### In4AsP3 (P-43m): determination of the share of P replaced by Sb required for a specified formation energy

This memo sets out a search for the share of P replaced by Sb giving In4AsP3 (P-43m) a formation energy of -0.09 eV/atom within 0.01 eV/atom, using PET-OMAD-S calculations in UPET. The settings that can be calculated are 0, 33.3, 66.7 and 100 %. Values in between cannot be run.

The first run, at 66.7 %, gives -0.11 eV/atom.

Too low, and the direction is not yet known, so a second point was taken at 100 %, giving -0.09 eV/atom. That lies within tolerance, and no further runs are needed.